Calculations with RPBE in Quantum ESPRESSO, one candidate at a time, should find which of 11 crystals that contain magnesium has a band gap of 1.39 eV within 0.10 eV. r2SCAN provides the relaxed crystal structures that these calculations start from.

We start from the mean atomic mass of each candidate, which the table gives:

| candidate | mean atomic mass (u) |
|---|---|
| Mg2Zn3Cd3O8 (Pm) | 44.37 |
| MgZn2 (cubic Laves) | 51.69 |
| MgZn3O4 (Pm) | 35.56 |
| MgSe (zinc blende) | 51.64 |
| Mg3ZnO4 (Cmmm) | 25.29 |
| MgHgSe2 (P6_3mc) | 95.71 |
| MgTi2O4 (spinel) | 26.29 |
| MgZn2 (P6_3/mmc) | 51.69 |
| Mg2SiSnN4 (C2) | 31.43 |
| Mg10InTl (C2) | 46.85 |
| MgO (P4_2/mnm) | 20.15 |

Among crystals that contain magnesium, a higher mean atomic mass mostly goes with a smaller band gap, as earlier results show. The search uses this to choose its candidates.

A first calculation for Mg2Zn3Cd3O8 yields 0.72 eV. Too low, so we pick a crystal with a lower mean atomic mass, namely MgZn3O4 at 35.56 u. It yields 1.34 eV. With this result, the search has found the crystal it needs.